Using PBE in Quantum ESPRESSO, we searched among 9 crystals that contain oxygen for one whose density of states near the Fermi level is 0.711 states/eV per atom, allowing a deviation of 0.020 states/eV per atom, and calculated the candidates one by one. The volume per atom of each candidate is known from earlier calculations and is listed in the table below.

```
candidate          structure  volume per atom (Å³)
TiIn3O6                   R3                12.722
NbMnO4                 I-4m2                12.373
VRuO3                    R3c                10.081
BaSrMgReO6             F-43m                13.056
YTiO3       cubic perovskite                11.733
Ba2ZrNbO6             P4/mmm                14.605
CdCu2O3                I-4m2                12.732
InFeO3      cubic perovskite                10.914
Sr2ZrRuO6               I4/m                13.259
```

The selection was guided by the trend seen earlier for crystals that contain oxygen, in which a larger volume per atom mostly comes with a lower density of states near the Fermi level.

For BaSrMgReO6, the first candidate, the density of states near the Fermi level turned out to be 0.388 states/eV per atom.

Since the value lay below the target, the next candidate was InFeO3, which has a smaller volume per atom of 10.914 Å³, and its calculation returned 0.462 states/eV per atom.

This is too low, so we turned next to a crystal with a smaller volume per atom, namely VRuO3, whose volume per atom is 10.081 Å³. It gave 0.741 states/eV per atom.

Taken together, the results so far and the rule that guided the search place the wanted crystal at a volume per atom between 10.081 Å³ and 10.914 Å³, yet none of the untried candidates falls in that range, so the search ends here without a match. The closest result was that of VRuO3, at 0.741 states/eV per atom.